## In search of the right pressure: the volume per atom of Zr2Ti4NbN7 (R-3m)

For Zr2Ti4NbN7 (R-3m), I searched for the pressure that sets its volume per atom to 9.924 Å³, within 0.020 Å³, using LDA in SIESTA. I could only run the calculations at 0, 3, 6 and 12 GPa, so the answer has to come from those settings.

The first calculation, at 0 GPa, comes out at 10.035 Å³.

So far the value was too high. It is well established that pressure lowers the volume per atom, so the next setting to try was 3 GPa, and it gave 9.938 Å³. So 3 GPa does it, giving 9.938 Å³. The search needed two runs.